**In search of the right share of Hf replaced by Zr: the mean nearest-neighbour distance of HfO2 (P2_1/c)**

Using PBEsol in the unnamed code, I looked for the share of Hf replaced by Zr at which the mean nearest-neighbour distance of HfO2 (P2_1/c) equals 2.0801 Å to within 0.0006 Å. Only the following settings could be computed: 0, 25, 50, 75 and 100 %.

At 100 %, the result is 2.0825 Å. At the edge of the available range, the first setting gives a value above the target. The search is thus restricted to one side. Setting 50 % is tried next and yields 2.0768 Å. Fitting a straight line to the last two runs points to about 79 %. The nearest setting, 75 %, gives 2.0798 Å. That result lies within the tolerance, so three runs were all it took.

The table below lists every run I have just described, in the order in which I carried them out.

```json
[
  {"share replaced (%)": 100, "mean nearest-neighbour distance (Å)": 2.0825},
  {"share replaced (%)": 50, "mean nearest-neighbour distance (Å)": 2.0768},
  {"share replaced (%)": 75, "mean nearest-neighbour distance (Å)": 2.0798}
]
```